A target minimum direct gap among crystals of two elements

There are 10 crystals of two elements to choose from. We want one whose minimum direct gap is 1.703 eV, within 0.100 eV, and we calculate one candidate at a time with r2SCAN in the unnamed code.

Earlier calculations give the formation energy of each candidate. The table below lists these values.

\begin{tabular}{lrr}
\hline
candidate & structure & formation energy (eV/atom) \\
\hline
ZrO2 & P2\_1/c & -3.7473 \\
InP & wurtzite & -0.3718 \\
Ga4C3 & R-3m & 0.4126 \\
SnC7 & P-43m & 1.3522 \\
Al2O3 & R3m & -3.2041 \\
CdO & wurtzite & -1.1769 \\
Si7Ge & P-43m & 0.0039 \\
B4C & R-3m & -0.0711 \\
LaCl3 & Fm-3m & -2.4355 \\
HfS2 & Pca2\_1 & -1.6863 \\
\hline
\end{tabular}

For crystals of two elements, earlier results suggest a pattern. Where the formation energy is higher, the minimum direct gap is mostly smaller. We let this guide the search.

We begin with Si7Ge. Its minimum direct gap comes out as 0.589 eV.

That is too low, so next we pick a crystal with a lower formation energy: CdO, at -1.1769 eV/atom. It gives 0.180 eV.

This is a setback. CdO lands further from the target, contrary to the rule of thumb, which shows that the formation energy is not the only factor. We keep searching. We are below the target, so the next crystal should have a lower formation energy. LaCl3 fits, with -2.4355 eV/atom, and gives 2.858 eV.

From the last two points, a straight line gives a formation energy of about -1.8927 eV/atom for the target. We pick HfS2, whose formation energy of -1.6863 eV/atom is nearest, and obtain 1.770 eV.

The result lies within the tolerance, so we have found the crystal we wanted after four runs.